The question addressed here is at which strain along [111] under uniaxial stress the volume per atom of AlRu (CsCl type) comes to 13.48 Å³, allowing a deviation of 0.01 Å³. Calculations with SevenNet-l3i5, run in SevenNet, are used to answer it. Because runs are possible only at -3, -2, -1 and 0 %, any setting outside this list lies beyond what the data set can address.

The search begins at 0 %, where the result is 13.57 Å³. The value so far was too high, and since stretching a crystal usually gives it more volume, the search moved to −1 %, which gave 13.54 Å³. According to a linear estimate based on the last two runs, the target is reached at about −3.0 %. The nearest available setting is −3 %, where the result is 13.48 Å³. With this the search was complete, since the result is within the tolerance.